## Adjustment of biaxial strain in the (0001) plane toward a set volume per atom for Ti2AlC (P6_3/mmc)

At which biaxial strain in the (0001) plane does the volume per atom of Ti2AlC (P6_3/mmc) come to 13.980 Å³, within 0.030 Å³? This was answered with SevenNet-l3i5 calculations in SevenNet 0.13.0. Runs were possible only at -1.5, -0.75, 0, +0.75 and +1.5 %.

Run 1 was made at -0.75 % and gave 13.841 Å³. The last value came out too low. As stretching a crystal usually gives it more volume, the appropriate side was clear, and +0.75 % produced 14.137 Å³.

The last two results, joined by a straight line, pointed to about -0.05 %. The nearest setting was 0 %, which gave 13.991 Å³. This met the target: at 0 % the result was 13.991 Å³, after three runs.